This search looks among 11 crystals that contain oxygen for a Young's modulus of 155.8 GPa within 5.0 GPa. Each candidate is calculated in turn with SevenNet-0 in SevenNet.

Listed here is formation energy for the candidates, as found in earlier calculations.

| candidate | formation energy (eV/atom) |
|---|---|
| K2BaGeO4 (I-4) | -2.003 |
| TaSeO (Cmmm) | -1.582 |
| GdY3Ti4O12 (Pm) | -3.248 |
| SnPbSO2 (P4/mmm) | -0.860 |
| Zr2Hf2SiGe3O16 (P-4m2) | -2.718 |
| Sc2ZnO4 (spinel) | -2.942 |
| Ca2ZrRuO6 (C2/m) | -2.519 |
| Mg2HfGeO6 (R3) | -2.662 |
| Al3InSn2O8 (Cm) | -2.161 |
| TaNbB2O8 (Pmma) | -2.618 |
| ScZn2Al3O8 (R-3m) | -2.700 |

Guiding the choice is a rule from earlier results for crystals that contain oxygen: as formation energy rises, Young's modulus mostly falls.

1. For the first candidate, K2BaGeO4, the Young's modulus comes out at 29.8 GPa.
2. The value lies below the target. A candidate with a lower formation energy is needed. Sc2ZnO4, at -2.942 eV/atom, gives 162.5 GPa.
3. Next, Zr2Hf2SiGe3O16 is chosen, since its formation energy of -2.718 eV/atom lies nearest to the -2.895 eV/atom given by a straight line through the last two results. It gives 214.9 GPa.
4. Against the rule of thumb, Zr2Hf2SiGe3O16 lands further from the target, which shows that formation energy alone does not decide. The search continues. Since the result is above the target, Al3InSn2O8 is chosen next for its higher formation energy of -2.161 eV/atom. Its result is 78.2 GPa.
5. Joining the last two results by a straight line gives a formation energy of about -2.477 eV/atom. Ca2ZrRuO6, with -2.519 eV/atom, is nearest among those left and yields 158.1 GPa.

Here the result is within the tolerance around the target 155.8 GPa, so this is the crystal sought.